Finding the biaxial strain in the (001) plane at which Co2NiSi6 (I4/mmm) reaches a wanted density

The task is to find the biaxial strain in the (001) plane that brings the density of Co2NiSi6 (I4/mmm) to 4.96 g/cm³ within 0.01 g/cm³. I use PBE in SIESTA for each run. Only the following settings can be computed: -2.4, -1.2, 0, +1.2 and +2.4 %.

I start at 0 %, which gives 4.87 g/cm³. With the value too low, I use the fact that stretching a crystal usually lowers its density and pick -1.2 % next. This gives 4.92 g/cm³.

The straight line through the last two runs crosses the target at about -2.2 %. I therefore calculate at -2.4 %, the nearest setting, which yields 4.96 g/cm³. That is close enough to the target of 4.96 g/cm³, and I stop.